The band gap of TiSiC2 (P3m1) is to be brought to 0.74 eV, within 0.01 eV, by adjusting the strain along [11-20] under uniaxial stress. Each setting is calculated with PBEsol using GPAW. Calculations are available only at the following settings: -2.4, -1.6, -0.8 and 0 %.

A first calculation at 0 % gives 0.79 eV. The search proceeds to -1.6 % and obtains 0.68 eV. This follows from the first run, made at the edge of the range, having returned too high a value, which left only one side to explore. A linear estimate based on the last two runs gives about -0.73 %. Taking the nearest available setting, -0.8 %, the result is 0.73 eV. This value is acceptable, being within the tolerance, and the search concludes with three runs in all.